**A screen of films with (001) faces for a chosen electron affinity**

Among 13 films with (001) faces, we look for an electron affinity of 2.1 eV. A deviation of up to 0.1 eV is accepted. Candidates are calculated one by one with PBEsol, using VASP.

Earlier calculations give the band gap of each candidate:

\begin{tabular}{lrrr}
\hline
candidate & crystal structure & film & band gap (eV) \\
\hline
ScTaO4(001) & P2/c & 10.2 Å & 3.3 \\
NaClO4(001) & Cmcm & 14.2 Å & 5.5 \\
PbSe(001) & rock salt & 15.2 Å & 0.6 \\
RhSbS(001) & P2\_13 & 6.0 Å & 0.3 \\
La5Bi5Se2O18(001) & – & 10 Å, Se at the surface & 0.2 \\
LiNbO3(001) & C2/c & 4.9 Å & 2.9 \\
BiVO4(001) & I4\_1/a & 11.6 Å & 2.1 \\
Zr2Hf3O10(001) & – & 8 Å, Zr at the surface & 3.0 \\
HoN(001) & rock salt & 4.8 Å & 0.2 \\
LuAgSe2(001) & P2\_12\_12\_1 & 20.1 Å & 1.0 \\
PtS2(001) & Pnnm & 3.7 Å & 0.8 \\
NaLaO2(001) & I4\_1/amd & 14.2 Å & 2.1 \\
Pb4TeSe2S(001) & C2/m & 14.2 Å & 1.0 \\
\hline
\end{tabular}

Earlier results for films with (001) faces give a useful rule. A larger band gap mostly comes with a smaller electron affinity. So the band gap guides the choice. We start with PbSe(001). The result is 3.9 eV. This is too high. So the next crystal should have a larger band gap. We take LiNbO3(001), with band gap 2.9 eV. It gives 3.4 eV. The result is above the target. Next: a crystal with a larger band gap, namely NaClO4(001) (5.5 eV). Result: 2.1 eV. So the search ends with this crystal, close enough to 2.1 eV.